# Crystals of space group P3m1 screened for a wanted effective hole mass

We searched 15 crystals of space group P3m1 for one with an effective hole mass of 0.154 mₑ, within 0.020 mₑ. Each candidate was calculated in turn with GLLB-SC in GPAW 26.7.0. The crystal structures had been relaxed beforehand with r2SCAN. Earlier calculations provide the band gap for all candidates. The table lists them.

| candidate | band gap (eV) |
|---|---|
| MgZnSeS | 3.39 |
| AlGa3P4 | 2.39 |
| Zn3HgS4 | 1.88 |
| Si3Ge2Sn | 0.57 |
| Cd6Te3Se2S | 0.67 |
| Be3Cd3SeS5 | 3.03 |
| ZnCd3Te4 | 1.29 |
| MgCdHgS3 | 1.82 |
| ZnHgSeS | 0.95 |
| ZnSe | 2.30 |
| MgCdHgSe3 | 1.00 |
| MgCdHgTe3 | 0.84 |
| TiSi3O8 | 6.81 |
| ZnCd3Te2Se2 | 0.82 |
| ZnHgS2 | 1.06 |

Earlier results for crystals of space group P3m1 show that those with a larger band gap mostly have a larger effective hole mass. We used this to guide the choice.

1. We began with MgZnSeS, which gives 0.461 mₑ.
2. The result exceeds the target. ZnSe, with its smaller band gap of 2.30 eV, gives 0.282 mₑ.
3. A linear estimate places the target near a band gap of 1.52 eV. The closest remaining candidate is ZnCd3Te4, with 1.29 eV, which gives 0.229 mₑ.
4. To lower the result, we chose MgCdHgSe3, whose band gap is smaller (1.00 eV). This gives 0.268 mₑ.
5. MgCdHgSe3 does not follow the rule of thumb, since its result lies further from the target. The band gap is not the only factor. To lower the result, we chose Si3Ge2Sn, whose band gap is smaller (0.57 eV). This gives 0.149 mₑ.

It is therefore the crystal we were looking for. The search took five runs.